Among 12 crystals of space group P2_1/c, we look for a band gap of 5.6 eV within 0.2 eV, calculating one candidate after another with GLLB-SC in GPAW 26.7.0. All crystals entered the calculations in structures previously relaxed with r2SCAN.

We start from the mean atomic mass of each candidate, already available and shown below.

| candidate | mean atomic mass (u) |
|---|---|
| BaPbS2 | 102 |
| NbSbO4 | 46 |
| Ba2Sb2O5 | 66 |
| Ca2ZrSnS6 | 48 |
| TaNO | 70 |
| KAuCl4 | 63 |
| ZrO2 | 41 |
| SnSiO4 | 35 |
| BaSnS2 | 80 |
| HgP4 | 65 |
| LiCO2 | 13 |
| HfSnO4 | 60 |

Among crystals of space group P2_1/c, a higher mean atomic mass has mostly gone with a smaller band gap in earlier results, and the search uses this as a guide. The first candidate is HfSnO4, and its band gap comes out as 5.1 eV. The result falls short of the target. We move to a lower mean atomic mass and take Ca2ZrSnS6 (48 u), which yields 1.7 eV. Against the rule of thumb, Ca2ZrSnS6 took the value further from the target. The mean atomic mass alone does not decide the outcome, and we go on. Since the value is below the target, we turn to SnSiO4, with a lower mean atomic mass of 35 u. It returns 4.5 eV. Since the value is below the target, we turn to LiCO2, with a lower mean atomic mass of 13 u. It returns 5.5 eV. This crystal falls within the tolerance and is therefore the match. The search took four runs.